## Pressure and the lattice parameter a of RbPbI2Br (P4/mmm)

At which pressure does the lattice parameter a of RbPbI2Br (P4/mmm) come to 6.29 Å, within 0.01 Å? I used PBE calculations in VASP to find out. Only the settings 0, 1, 2 and 3 GPa are open to calculation here.

A first calculation at 0 GPa gives 6.41 Å. The current value is too high. From physics, pressure usually shortens the lattice parameters. The next setting is therefore 2 GPa, and there the value is 6.19 Å. Drawing a straight line through the last two points puts the target at about 1.1 GPa. At 1 GPa, the closest available setting, the result is 6.29 Å. With 6.29 Å at 1 GPa, the target is met after three runs.